### Tuning SiC (R3m) to a chosen density by varying the biaxial strain in the (0001) plane

The question here is at which biaxial strain in the (0001) plane the density of SiC (R3m) reaches 3.161 g/cm³, within 0.008 g/cm³. We answer it with PET-MAD-S 1.6 calculations in UPET 0.3.1. Runs can be done at 0, +1, +2 and +3 %, but not at any setting in between or beyond.

A first calculation at 0 % yields 3.215 g/cm³. Physics helps here: stretching a crystal usually lowers its density. As the current value is too high, we move to +2 %. The result is 3.103 g/cm³. From a straight line through the two latest results, the target should be reached at about +1.0 %. Running at +1 %, the nearest option, gives 3.158 g/cm³. This lies within the tolerance, and we stop here after three runs.